Among 9 crystals of space group P4/mmm that contain oxygen, one with an effective electron mass of 0.195 mₑ, within 0.010 mₑ, was sought. Candidates were calculated one after another with LDA, using SIESTA.

The following table lists the band gap of every candidate, as obtained in earlier calculations.

```
candidate,band gap (eV)
BaSrHf2O6,3.55
ZrSnPb2O6,2.28
SrCaSn2O6,1.36
BaSrZr2O6,3.14
RbHf2AlO6,2.27
GaPb2SbO6,0.42
SrSn2PbO6,1.16
InSb2BrO4,0.67
CaHfAl2O6,2.15
```

For crystals of space group P4/mmm that contain oxygen, earlier results indicated that the effective electron mass was mostly larger where the band gap was larger. This rule guided the search.

The first candidate was RbHf2AlO6, whose effective electron mass came out as 0.478 mₑ.

Since the value exceeded the target, the next candidate was GaPb2SbO6, with a smaller band gap of 0.42 eV. Its result was 0.204 mₑ.

As this crystal met the target of 0.195 mₑ, it was taken as the result of the search.